Matching a wanted effective electron mass across crystals of 5 elements

The task: find one of 10 crystals of 5 elements whose effective electron mass is 0.29 mₑ, within 0.02 mₑ. We calculate candidates one by one with PBEsol in GPAW.

Earlier work gives us the minimum direct gap for all candidates. The table collects them.

\begin{tabular}{lrr}
\hline
candidate & structure & minimum direct gap (eV) \\
\hline
Mg2Zn2SiGeO8 & Imm2 & 2.46 \\
CsRbAgBiCl6 & F-43m & 2.63 \\
Cs2SnPbIBr5 & Pmmm & 0.62 \\
BaSrHfTiO6 & Pmm2 & 2.57 \\
Al3B3SbP2N3 & P31m & 0.52 \\
LaLuYScO6 & R3 & 3.91 \\
NaScHfTiO6 & F-43m & 1.15 \\
Na6Te2ClO8F & Fm-3m & 2.96 \\
ZnCdC4S4N4 & I-4 & 3.68 \\
RbPTeH2O3 & Cm & 2.92 \\
\hline
\end{tabular}

The choice follows a trend from earlier results for crystals of 5 elements: a larger minimum direct gap mostly comes with a larger effective electron mass. ZnCdC4S4N4 goes first. It gives 2.53 mₑ. This is too high. So we pick a crystal with a smaller minimum direct gap: Al3B3SbP2N3, with 0.52 eV. It gives 0.28 mₑ. This crystal fits the target of 0.29 mₑ. We end the search here.